### Finding the biaxial strain in the (0001) plane that gives Hf3Ga2W3 (R32) a set density

At which biaxial strain in the (0001) plane does the density of Hf3Ga2W3 (R32) come to 14.08 g/cm³? We accept results within 0.01 g/cm³. The calculations use PBE in GPAW. Only the following settings are possible for the runs: 0, +0.5, +1 and +1.5 %.

We begin with a run at 0 %. It gives 14.26 g/cm³. The result was too high, so the setting had to change. From physics, stretching a crystal usually lowers its density. This points to +1 %, which gave 14.13 g/cm³. Fitting a straight line to the last two runs, we expect the target at about +1.38 %. We run at +1.5 %, as close as we can get. The result is 14.07 g/cm³. This result is within the tolerance. The search took three runs in total.